Question: which of 13 crystals that contain scandium reaches a volume per atom of 12.452 Å³, within 0.400 Å³? I compute candidates one by one using PBEsol in VASP.

Below, I list the known mean atomic mass of every candidate.

```
candidate   structure  mean atomic mass (u)
LiScRu2O6       I-42m                 35.00
ScAl4BN6         P3m1                 20.64
SrSc2ZrO6      P4/mmm                 36.48
ScAl2In3N6         Cm                 43.95
Sc3InN4          Fmmm                 38.21
ScGaIn2N4       I-4m2                 50.04
Sc3GaN4         P-3m1                 32.58
Sc2HfSiO7          Cm                 37.13
CaScGaN2          R3m                 36.55
La2ScAlS6      P4/mmm                 54.21
ScCdCuO3         P3m1                 44.82
Sc3GaN4          R-3m                 32.58
ScCuSeS          Pmm2                 54.88
```

Earlier results for crystals that contain scandium show that those with a higher mean atomic mass mostly have a larger volume per atom. I use this to guide the choice. I start with ScAl4BN6, which gives 10.346 Å³. Since the value falls short, I move to a higher mean atomic mass and choose Sc3GaN4 (P-3m1) (32.58 u). The result is 12.671 Å³. This is the crystal I was looking for, so the search ends here.